**Matching a target lattice parameter a in CoGe (P2_13) through the pressure**

Using PET-MAD-S 1.6 in UPET, I searched for the pressure at which CoGe (P2_13) has a lattice parameter a of 4.551 Å, within 0.004 Å. The available runs are at 0, 2, 4, 6 and 8 GPa, and computing at any other setting was not possible.

The first run, at 0 GPa, gives 4.569 Å. So far the result is too high, and pressure usually shortens the lattice parameters. That points to 4 GPa, and running it gave 4.530 Å. Based on a straight line through the previous two runs, about 1.8 GPa should do it. Running at 2 GPa, the nearest option, gives 4.549 Å. That matches 4.551 Å within tolerance, so the search is done.